To find the share of Pb replaced by Sn that brings the maximum zone-centre vibration frequency of LaPb3 (Cu3Au type) to 110.7 cm⁻¹, within a tolerance of 1.0 cm⁻¹, a sequence of PBE calculations was run with CP2K. In practice this question can only be addressed at 0, 33.3, 66.7 and 100 %, since these are the only settings at which runs are possible.

A calculation at 33.3 % provides the starting value of 118.9 cm⁻¹. This value is too high, and since a single run cannot show which direction to take, a second run is made at 100 %, giving 135.2 cm⁻¹. As the previous step moved away from the target, the search turns to the opposite side, at 0 %, where the result is 110.2 cm⁻¹. This value is within the tolerance of the target, so no further runs were needed, and the search was complete after three runs.